This search looks for the share of Ba replaced by Ca that gives Ba3BiN (Pm-3m) a maximum zone-centre vibration frequency of 113 cm⁻¹, within 9 cm⁻¹. All runs use PBE+D4 in CP2K. The available settings are 0, 33.3, 66.7 and 100 %, and no others can be run.

We start at 66.7 % and get 283 cm⁻¹. That is too high, and from one run we cannot tell which way to go, so the second run is at 100 %. It gives 298 cm⁻¹.

The last step went the wrong way, so the next run is on the other side, at 0 %. It gives 115 cm⁻¹. With that, the result is inside the tolerance and no further runs are needed.